Calculations with r2SCAN+D3(BJ)-ATM, performed with the unnamed plane-wave code, are used to establish at which share of Si replaced by Ge the lattice parameter a of SiO2 (P1) comes to 4.900 Å within 0.006 Å. The settings open to calculation are restricted to 0, 25, 50 and 100 %.

At 100 %, the first run yields 5.137 Å.
A value that is too high was obtained in the first run, which used the end point of the range of settings. The remaining settings all lie on one side of it, and 50 % is taken next. It gives 4.947 Å.
A further step in the same direction is needed, and the run at 25 % gives 4.917 Å.
A straight line drawn through the last two points meets the target at about 11 %. The next run is carried out at the nearest available setting, 0 %, with the result 4.901 Å.
Since this falls within the tolerance, the search is complete, four runs having been made.